The aim is to find, among 10 crystals of space group P31m, one with a lattice parameter c of 8.16 Å to within 0.03 Å. I compute the lattice parameter c for one candidate at a time using AM05 in SIESTA.

Below, the candidates are listed with their mean atomic mass, which is already known.

```
candidate      mean atomic mass (u)
Zn5CdTe6                      100.4
Mg3Zn3Te5Se                    82.2
Al5InSb6                       81.7
Zn3Hg3TeSe2S3                  98.3
ScAl2In3N6                     44.0
Cd3Hg3TeSe2S3                 110.1
Zn6Te3Se2S                     80.4
Hg3Pb3TeSe2S3                 133.8
ZnCd5Te6                      116.1
Mg3Zn3TeSe5                    66.0
```

I guide the selection by a trend seen in earlier results for crystals of space group P31m: a higher mean atomic mass mostly comes with a larger lattice parameter c.

I begin with Cd3Hg3TeSe2S3 and find a lattice parameter c of 6.92 Å. Since the value is too low, the next candidate should have a higher mean atomic mass. I take Hg3Pb3TeSe2S3 (133.8 u), which yields 8.16 Å. I therefore take this crystal as the one I was looking for, since its result meets the target within the tolerance. In total I made two runs.